# Choosing the share of P replaced by As that gives BeSiP2 (R3m) a wanted volume per atom

We look for the share of P replaced by As at which BeSiP2 (R3m) has a volume per atom of 17.005 Å³. A deviation of up to 0.100 Å³ is accepted. The calculations use PBEsol in GPAW 26.7.0. Runs can be carried out at 0, 25, 75 and 100 % and at no other settings.

The search starts at 100 %. The result is 18.868 Å³. With the starting setting at the edge of what is available and its result above the target, the search can only proceed in one direction. It moves to 75 %, where the calculation returns 18.212 Å³.

A straight line through the two latest runs suggests about 29 %. The run is made at 25 %, the closest available setting. It gives 17.042 Å³. This is within the tolerance of the target. The search stops here.